Screening crystals of four elements for a target maximum zone-centre phonon frequency without LO shift

Our task is to find, among 12 crystals of four elements, a crystal whose maximum zone-centre phonon frequency without LO shift is 722.7 cm⁻¹, within 20.0 cm⁻¹. Each candidate is calculated in turn with r2SCAN, using the unnamed code. Earlier calculations give the following values of volume per atom for the candidates.

```
candidate   structure  volume per atom (Å³)
ZnSnPF         P4/mmm                 18.83
SiGe2SnO8        Immm                  9.63
Si2GeSnO8        Cmmm                  9.18
CdHgSeS          Pmm2                 27.40
AlIn5As3P3       P3m1                 26.13
BaTi2PbO6        Pmm2                 12.98
Ba2TaBiO6        Pmm2                 17.67
ZrHfNb2N4       P-6m2                 11.20
WMoSi2Ge2      P4/mmm                 14.20
AlGaIn2As4         Cm                 25.48
AlGaCdSe4         I-4                 26.05
ZrTaCN           P3m1                 11.59
```

We let earlier results for crystals of four elements guide the choice. In those, a larger volume per atom mostly came with a lower maximum zone-centre phonon frequency without LO shift. Our first candidate, AlGaCdSe4, has a maximum zone-centre phonon frequency without LO shift of 366.1 cm⁻¹. Since we are below the target, we choose a crystal with a smaller volume per atom. BaTi2PbO6, at 12.98 Å³, gives 688.4 cm⁻¹. A linear estimate from the last two results points to a volume per atom of about 11.59 Å³. Of those left, ZrTaCN is nearest at 11.59 Å³. It gives 709.8 cm⁻¹. This crystal meets the requirement, which completes the search.